**Determination of the share of Sc replaced by Al at which ScInN2 (P2/m) attains a given lattice parameter c**

The question to be answered is at which share of Sc replaced by Al the lattice parameter c of ScInN2 (P2/m) reaches 7.711 Å, within 0.020 Å. It is answered by calculations with PBEsol in VASP. Calculations can be carried out at the following settings only: 0, 33.3, 66.7 and 100 %.

First, the calculation is carried out at 0 %. The result is 7.933 Å. The first run was made at the extreme setting, and the value obtained is too high. Only settings on one side remain, so 33.3 % is taken next. It gives 7.802 Å. From a linear estimate based on the last two results, the target should be reached near 56 %. The run is therefore made at 66.7 %, the closest setting available, and 7.711 Å is obtained. The target of 7.711 Å is thus met within the tolerance, and the search is complete after three runs.